In this example we had 11 crystals of three elements and wanted to find one with a Debye temperature of 661 K, within 20 K. We calculated the Debye temperature with PBEsol in VASP, one candidate at a time. The following table shows the volume per atom for each candidate, taken from earlier calculations.

| candidate | volume per atom (Å³) |
|---|---|
| CsNa3F4 (Pm-3m) | 18.07 |
| Zn4InAs3 (P4/mmm) | 20.24 |
| ZrNbO4 (P-4m2) | 10.68 |
| LaCuSb2 (P4/nmm) | 24.01 |
| TaSi2C3 (I-4m2) | 11.60 |
| NaNbS2 (P6_3/mmc) | 17.40 |
| Al4CuMo (I4/mmm) | 17.38 |
| Na4IF3 (Pm-3m) | 19.80 |
| Al3InN4 (Cm) | 11.63 |
| InNi3N (Pm-3m) | 11.15 |
| Sc3AlN4 (Cmmm) | 10.53 |

Our choice was guided by earlier results for crystals of three elements. In those, a larger volume per atom had mostly come with a lower Debye temperature. As the first candidate we took LaCuSb2. The result was 245 K. Since the value was too low, the next candidate needed a smaller volume per atom. We took NaNbS2 (17.40 Å³), which gave 447 K. The result was below the target. We therefore picked Al3InN4, with a smaller volume per atom of 11.63 Å³, and got 671 K. Its result fell within the tolerance of the target, and we ended the search after three runs.